This section follows a search for the share of Te replaced by Se at which the density of ZnTe (zinc blende) equals 5.47 g/cm³ within 0.02 g/cm³, using PET-MAD-S 1.6 in UPET 0.3.1. Runs exist for 0, 25, 50, 75 and 100 % and for no other settings, so the question has to be answered on this grid.

The search begins at 75 %, where the value is 5.39 g/cm³. This value lies below the target. One run alone does not tell us in which direction to go, so we try 25 % next and obtain 5.56 g/cm³. Drawing a straight line through the last two results, we expect the target near 51 %. We run the closest available setting, 50 %, and obtain 5.48 g/cm³. This agrees with the target within the tolerance, which concludes the search.